Which of 12 crystals of space group I4_1/amd has an elastic constant C11 of 455.1 GPa, within 10.0 GPa? To find out, we calculate the elastic constant C11 of one candidate after another with PET-MAD-S 1.6 in UPET.

Previous calculations have established the volume per atom of each candidate. These values are collected here.

| candidate | volume per atom (Å³) |
|---|---|
| TiRu2 | 14.3 |
| ZrO2 | 14.4 |
| ScInN2 | 11.9 |
| SiO2 | 8.5 |
| V2N | 10.5 |
| CaWO4 | 15.1 |
| SrWO4 | 16.9 |
| La2BiTe | 35.5 |
| BaLi4P2 | 25.2 |
| WPbO4 | 17.3 |
| HfO2 | 14.0 |
| NbCu | 15.1 |

The choice of candidates is guided by earlier results for crystals of space group I4_1/amd, in which a larger volume per atom mostly came with a lower elastic constant C11.

Starting with WPbO4, we obtain an elastic constant C11 of 113.3 GPa. That is below the target, so we choose SiO2, whose volume per atom of 8.5 Å³ is smaller. It gives 496.9 GPa. A straight line through the last two results places the target at a volume per atom of about 9.5 Å³. The closest remaining candidate is V2N (10.5 Å³), which gives 485.2 GPa. To bring the value down, we go to a larger volume per atom. The candidate ScInN2, at 11.9 Å³, gives 326.2 GPa. Taken together, the results and the search rule indicate that the wanted crystal should have a volume per atom in the range from 10.5 Å³ to 11.9 Å³. None of the untried candidates has a volume per atom in this range, so the search stops here. Of all crystals computed, V2N came closest, with 485.2 GPa.